**Tuning the longitudinal speed of sound of Cu (fcc) by pressure**

The task is to locate the pressure for which the longitudinal speed of sound of Cu (fcc) equals 5.18 km/s, with a tolerance of 0.02 km/s. All runs use PBEsol in VASP. Calculations are available only at 0, 1.5, 3 and 6 GPa, so the question can be answered only for these settings.

The first run, at 0 GPa, gives 5.11 km/s. Because the opening run at the extreme end of the range already produced a value below the target, the search could move in one direction only. At 1.5 GPa the result was 5.19 km/s. That value is acceptable, and the search is complete. By interpolation between the runs, the value of exactly 5.18 km/s corresponds to about 1.31 GPa.